### Crystals of four elements: search for a prescribed band gap

Calculations with PBE in CP2K 2026.2 are carried out on 11 crystals of four elements, one at a time, to find one with a band gap of 2.672 eV, within 0.100 eV. The crystal structures used in these calculations had previously been relaxed with PBEsol.

Each candidate is listed below together with its mean atomic mass, which is already known.

```
candidate     structure  mean atomic mass (u)
MnCo2Ni4Ru        P-4m2                    64
MgTeH2O5           C2/c                    26
K3Li3AsP            R3m                    31
La2Al3Ga3Pd4     P6/mmm                    83
Y2Al2In3N7          R3m                    48
HfTiW2Si4            Pm                    88
Al3Ga2P4N            Cm                    36
LiSc2NbO6            Pm                    29
HfGeSnC            P3m1                    95
KYPdO3             Imm2                    47
Zn2Al3InSe8          C2                    68
```

For crystals of four elements, previous results indicate that the band gap is mostly smaller where the mean atomic mass is higher. The next candidate is chosen on this basis.

KYPdO3 is taken as the first candidate. The calculated band gap is 0.819 eV. Being below the target, this result points to a crystal with a lower mean atomic mass. MgTeH2O5, whose mean atomic mass is 26 u, gives 2.654 eV. This crystal is therefore the one sought, and the search ends after two runs.